The question is at which biaxial strain in the (010) plane the mean nearest-neighbour distance of W2MoO9 (Cmmm) comes to 1.914 Å, within 0.001 Å. The runs use PBE in CP2K 2026.2. The available settings are -1, 0, +1 and +2 %. No other setting can be run.

The search starts at 0 %. The result is 1.906 Å.

Result so far: too low. From physics, stretching a crystal usually moves its atoms apart. The search therefore continues with +2 %, which gives 1.920 Å.

A linear estimate from the last two runs gives about +1.1 %. The run is made at +1 %, the nearest setting. Result: 1.913 Å.

The result is close enough to the target. No further run is needed.

Below is the full list of runs, in the order they were carried out.

\begin{tabular}{lr}
\hline
strain (\%) & mean nearest-neighbour distance (Å) \\
\hline
0 & 1.906 \\
2 & 1.920 \\
1 & 1.913 \\
\hline
\end{tabular}